For Ba2CuAg3O4 (C2/m), the minimum direct gap depends on the biaxial strain in the (001) plane. Runs with r2SCAN in VASP 6.6.1 find the biaxial strain in the (001) plane that gives 1.857 eV, within 0.008 eV. The available settings are -1.2, 0, +1.2 and +2.4 %. No other setting can be run.

At 0 %, the first run gives 1.982 eV. This is too high. The direction is not yet known, so a second run is made at -1.2 %. It gives 2.018 eV. The step made things worse. At +2.4 %, on the other side, the run gives 1.859 eV. The result is close enough to the target. No further run is needed.